The density of TaMoN2 (Pmm2) depends on the share of N replaced by C. The setting at which it reaches 11.655 g/cm³, within 0.030 g/cm³, is located here by calculations with PBEsol in the unnamed code. Only the settings 0, 16.7, 66.7, 83.3 and 100 % are accessible to calculation.

The initial run is made at 83.3 %. It gives 11.785 g/cm³.

Being too high, this value calls for a second run, since the direction of change cannot be inferred from one result. At 100 % the value is 11.654 g/cm³. The result is thus close enough to the target, and the search is complete after two runs.